# Finding the share of Sn replaced by Zr at which KLaSn2O6 (P4/mmm) reaches a target density

The task is to tune the share of Sn replaced by Zr for KLaSn2O6 (P4/mmm) until its density is 5.386 g/cm³, give or take 0.050 g/cm³. Each run is an r2SCAN+D3(BJ)-ATM calculation in the unnamed plane-wave code. Runs are possible only at 0, 25, 50, 75 and 100 %.

Starting at 75 % gives 5.643 g/cm³.
That is above the target. A single run cannot tell the direction, so we also try 100 %. It gives 5.404 g/cm³.
This meets the target of 5.386 g/cm³. The search took two runs.